# Finding the pressure that gives MoB (I4_1/amd) a chosen lattice parameter a

The task is to find the pressure at which MoB (I4_1/amd) has a lattice parameter a of 3.0831 Å, to within 0.0008 Å. The calculations use HSE06 in the unnamed plane-wave code. Only the following settings are available for runs: 0, 2, 4 and 6 GPa.

Starting at 0 GPa, we find 3.1004 Å. Our current result is too high. We know that pressure usually shortens the lattice parameters, and this tells us to move to 4 GPa. There the value is 3.0890 Å.

From a straight line through the last two points we estimate 6.1 GPa. The closest setting available is 6 GPa, giving 3.0834 Å. That is within the tolerance, and the search is complete.